**Tuning the volume per atom of Al2Au (antifluorite) by strain along [001] under uniaxial stress**

Task: find the strain along [001] under uniaxial stress at which the volume per atom of Al2Au (antifluorite) reaches 18.063 Å³, within 0.006 Å³. Calculations with PBEsol in VASP answer this. Runs are possible only at -1.5, -0.75, 0, +0.75 and +1.5 %.

Run one: +0.75 %, giving 18.032 Å³.

The value so far is too low. Since stretching a crystal usually gives it more volume, the next setting is +1.5 %. It gives 18.059 Å³.

Close enough to 18.063 Å³. The search stops after two runs.